Tuning the volume per atom of NiPtSiGe (Pm) by biaxial strain in the (001) plane

For NiPtSiGe (Pm), we need the biaxial strain in the (001) plane at which its volume per atom comes to 15.029 Å³ within 0.030 Å³. We find it with PBE runs in SIESTA 5.4.2. Only the settings -2.4, -1.2, 0, +1.2 and +2.4 % are available for runs.

At 0 %, the first result is 14.711 Å³. The value so far is too low. Since stretching a crystal usually gives it more volume, the next run uses +1.2 %, which gives 14.881 Å³.

From a straight line through the two latest results, the target should lie near +2.2 %. The closest setting, +2.4 %, gives 15.038 Å³. The target of 15.029 Å³ is thus met within the tolerance after three runs.